Which of 13 crystals that contain carbon had a Fermi velocity of 3.8 ×10⁵ m/s, within 0.2 ×10⁵ m/s? To find out, we calculated the Fermi velocity of one candidate at a time, using AM05 in VASP. The table below lists the mean atomic mass of each candidate, which was already known before the search.

```
candidate        mean atomic mass (u)
HfTaC2 (P4/mmm)                 95.87
TaVCN (R3m)                     64.48
MoC (rock salt)                 53.98
TiCrCN (R3m)                    31.47
HfMoCN (R3m)                    75.11
HfTiCN (P4/mmm)                 63.09
TaNbC2 (R-3m)                   74.47
TiNbCN (R3m)                    41.70
Ti2AlC (R-3m)                   33.68
NbVCN (P3m1)                    42.47
HfNbCN (P4/mmm)                 74.35
TaVC2 (P4/mmm)                  63.98
In2CO (P3m1)                    64.41
```

From earlier results we knew that, for crystals that contain carbon, the Fermi velocity mostly rose with the mean atomic mass. So when we needed a higher Fermi velocity, we looked at candidates with a higher mean atomic mass.

We began with TiNbCN and obtained a Fermi velocity of 6.3 ×10⁵ m/s. Since the value was too high, the next candidate needed a lower mean atomic mass. We took TiCrCN (31.47 u), which gave 2.0 ×10⁵ m/s. From a linear estimate through the last two points, the target lay near a mean atomic mass of 35.75 u. The nearest candidate left was Ti2AlC, with 33.68 u. Its result was 3.9 ×10⁵ m/s. That was close enough, and we had found the crystal we were after.